Question: which of 15 crystals that contain tin has a minimum direct gap of 2.786 eV, within 0.100 eV? The minimum direct gap is calculated with HSE06 in VASP 6.6.1, one candidate at a time. Before these calculations, all structures had been relaxed with PBEsol. For every candidate, the mean atomic mass is already known. It is listed below.

| candidate | structure | mean atomic mass (u) |
|---|---|---|
| Ba2SrSn3O9 | Cmmm | 57.49 |
| K2SnBr6 | Fm-3m | 75.15 |
| SnPbC2 | P3m1 | 87.48 |
| Ti2SiSnO8 | Pmmm | 30.88 |
| GeSnO4 | P-42_1m | 42.56 |
| TiCd2SnO6 | R3 | 48.74 |
| La2SnPbO6 | R-3 | 69.97 |
| Sn4PbSe5 | I4/mmm | 107.69 |
| CdSnO3 | R32 | 55.82 |
| TiGe2SnO6 | P4/mmm | 40.78 |
| Si4Ge3Sn | Pm | 56.12 |
| SnPb4S5 | R-3m | 110.78 |
| ZrNiSn | half-Heusler | 89.54 |
| Si3Sn | Pm | 50.74 |
| Si2Sn | P3m1 | 58.29 |

For crystals that contain tin, earlier results indicate that the minimum direct gap is mostly smaller where the mean atomic mass is higher. The search uses this to decide which candidate to try. First candidate: SnPbC2, with 0.461 eV. Below the target. A lower mean atomic mass is needed, so GeSnO4 comes next, with 42.56 u. Its result is 2.832 eV. This is the crystal searched for. The search ends.